A target density among crystals of two elements

Calculations with vdW-DF-cx in SIESTA are run on one candidate at a time to find which of 14 crystals of two elements has a density of 4.5 g/cm³, within 0.4 g/cm³. The known mean atomic masses of the candidates are given in the table that follows.

| candidate | mean atomic mass (u) |
|---|---|
| Ca2N (R-3m) | 31.4 |
| Ag3W (Fm-3m) | 126.9 |
| CdAg2 (I4/mmm) | 109.4 |
| ZnSe (wurtzite) | 72.2 |
| PtSi2 (fluorite) | 83.8 |
| HfNi2 (cubic Laves) | 98.6 |
| LaI2 (I4/mmm) | 130.9 |
| BeTe (wurtzite) | 68.3 |
| Si3N4 (I-43d) | 20.0 |
| AlTe (rock salt) | 77.3 |
| LuIn3 (Cu3Au type) | 129.9 |
| SnO (P4/nmm) | 67.4 |
| BN (Fmm2) | 12.4 |
| ZnS (R3m) | 48.7 |

For crystals of two elements, earlier results show that the mean atomic mass and the density mostly rise together, with a higher mean atomic mass usually meaning a higher density. This pattern guided which candidates were tried. The first candidate is BN, which gives 2.4 g/cm³. Since the value lies below the target, the search moves to a higher mean atomic mass and takes Ca2N (31.4 u), which yields 2.3 g/cm³. With Ca2N, the result moved the wrong way despite the rule of thumb, so other factors besides the mean atomic mass play a part. The search is continued. Being below the target, this calls for a higher mean atomic mass. The next candidate is therefore ZnS, whose mean atomic mass of 48.7 u leads to 4.2 g/cm³. That result matches the target of 4.5 g/cm³, so this crystal is the one that was sought.